Using UPET 0.3.1 with PET-OMAD-S, we search for the biaxial strain in the (100) plane giving TaVO5 (P2_1/m) an in-plane stress of -7.9 GPa, within 0.8 GPa. Any run has to use one of -2, -1, +1 and +2 %.

The first run, at +2 %, gives 8.2 GPa.

So far the result is too high. Given that more stretching needs more tensile stress, -1 % is the natural next step, and it gives -4.0 GPa.

Linearly, the last two runs point to about -2.0 %. Running at -2 %, the nearest available, yields -7.8 GPa.

Since this falls within the tolerance, no further run is needed.